**The volume per atom of crystals that contain nickel and the search for a wanted value**

Among 11 crystals that contain nickel, the task is to identify a crystal whose volume per atom equals 17.37 Å³ within 0.30 Å³. Each candidate in turn is calculated with PBEsol in Quantum ESPRESSO 7.5.

The known values of the mean atomic mass for the candidates are collected in the following table.

| candidate | mean atomic mass (u) |
|---|---|
| Fe5Ni (P-6m2) | 56.3 |
| NiAg2Sn (F-43m) | 98.3 |
| Fe2CoNi (I4/mmm) | 57.3 |
| ZnCdNi4O8 (F-43m) | 38.6 |
| NiAuS2 (R-3m) | 79.9 |
| Ni3IrRu4 (Fmm2) | 96.6 |
| MnFe2Ni9 (P4/mmm) | 57.9 |
| Hf2Ni2SiPb (P-4m2) | 118.3 |
| Al2NiPt (P4/mmm) | 76.9 |
| FeNiMo (P3m1) | 70.2 |
| Ni3Pd2PtRu2 (Pmm2) | 98.3 |

Earlier results suggest a useful rule for crystals that contain nickel: where the mean atomic mass is higher, the volume per atom is mostly larger as well. The search followed this rule in choosing candidates.

For NiAg2Sn, the first candidate, the volume per atom is 16.05 Å³. As this is below the target, the next candidate is Hf2Ni2SiPb, whose mean atomic mass of 118.3 u is higher. Its calculation yields 17.47 Å³. With this result the search is complete: this crystal is the one that was looked for, and it took two runs to find it.